# Finding the pressure that gives Al6GaN7 (R3m) a chosen minimum direct gap

For Al6GaN7 (R3m), the minimum direct gap should reach 3.440 eV, within 0.030 eV. The pressure needed is found with PBE+D3 in CP2K. The choice is limited to 0, 5, 10 and 20 GPa, since runs are possible only there.

A first run at 0 GPa yields 3.275 eV. Too low at the end of the range: the first run leaves only one side to search. Running 5 GPa next gives 3.446 eV. That is close enough to 3.440 eV. The search needed two runs in all. Between the runs, exactly 3.440 eV corresponds to about 4.82 GPa.